Matching a target lattice parameter c in KSnI2Br (Amm2) through the pressure

Here the goal is a lattice parameter c of 11.7498 Å for KSnI2Br (Amm2), within 0.0400 Å, and the setting to vary is pressure. All runs use PBEsol in VASP. Settings other than 0, 1.5, 3 and 6 GPa could not be run, so only those values are covered.

A first run at 0 GPa yields 12.0403 Å. So far the result is too high, and pressure usually shortens the lattice parameters. That points to 3 GPa, and running it gave 11.4928 Å. A straight line through the last two runs reaches the target at about 1.6 GPa. The nearest available setting is 1.5 GPa, which gives 11.7460 Å. Close enough: the result is within tolerance, and three runs were needed in total.